I wanted to find the biaxial strain in the (0001) plane at which the minimum direct gap of BaZrSi3O9 (P-6c2) reaches 4.923 eV, within 0.010 eV, using PBE calculations in VASP 6.6.1. Calculations can be carried out at -4.5, -3, -1.5 and 0 % and at no other setting.

I began with a run at 0 %, which gave 4.782 eV. I started at the end of the available range and got a value that was too low. That leaves only the settings on one side, and I continued with -3 %, which gave 4.955 eV.

I chose -1.5 %, which lies between -3 % and 0 %, because the target falls between their results. It gave 4.889 eV. I found no setting that gives 4.923 eV within the tolerance. The settings -3 % and -1.5 % are adjacent, and their results lie on either side of the target without reaching it. Of the two, -3 % comes closest with 4.955 eV. Interpolating linearly, the target would be reached at about -2.3 %.